The task is to find which of 15 crystals that contain yttrium has a maximum zone-centre phonon frequency without LO shift of 146 cm⁻¹, within 20 cm⁻¹. Single-candidate runs with PET-OMat-S in UPET are used.

Values of the bulk modulus from earlier calculations are given for each candidate in the table below.

```
candidate           bulk modulus (GPa)
YNbFe4 (F-43m)                   116.8
Y2ScInN4 (P2/m)                  165.1
NaYInAg (P4mm)                    19.1
YNbPd (I4mm)                      95.0
Y5GaN6 (P-6m2)                   126.6
LaYRh6Sn4 (P6/mmm)               124.2
PrY (R-3m)                        34.0
YPdC2 (Amm2)                     131.1
YSc2InN4 (P1)                    167.9
Y2Ga8Cu (P4/mmm)                  65.4
LiY2ZnIn2 (P-6m2)                 52.4
Y2AgGe2 (P4/mbm)                  79.2
Y2MgP2Br2 (R3m)                   33.8
YSc2In2N5 (I4mm)                 163.7
YInAg (I4mm)                      59.8
```

The selection uses a trend seen in earlier results for crystals that contain yttrium: a higher bulk modulus mostly comes with a higher maximum zone-centre phonon frequency without LO shift. The first candidate is PrY. Its maximum zone-centre phonon frequency without LO shift comes out as 103 cm⁻¹. Too low. Moving to a higher bulk modulus, YInAg (59.8 GPa) is calculated next and gives 136 cm⁻¹. With a deviation from 146 cm⁻¹ inside the tolerance, this crystal is the one sought.